Finding the biaxial strain in the (100) plane that gives Sr2TiRuO6 (P4/mmm) a chosen strain normal to the plane

The target is a strain normal to the plane of 1.4 % for Sr2TiRuO6 (P4/mmm), with a tolerance of 0.1 %. Runs with r2SCAN in VASP 6.6.1 are made at different values of the biaxial strain in the (100) plane until it is met. Runs can be carried out at -2.4, -1.2, +1.2 and +2.4 %, and at no other setting.

The search begins at +2.4 %, which yields −1.2 %. So far the value is too low. The relevant fact is that a crystal that is stretched in a plane usually gets thinner across it. Accordingly, −1.2 % is tried next. Its result is 0.7 %. Fitting a straight line through the last two runs suggests about −2.5 %. At −2.4 %, the nearest available setting, the value is 1.4 %. The target of 1.4 % is thus met within the tolerance. The search ends after three runs.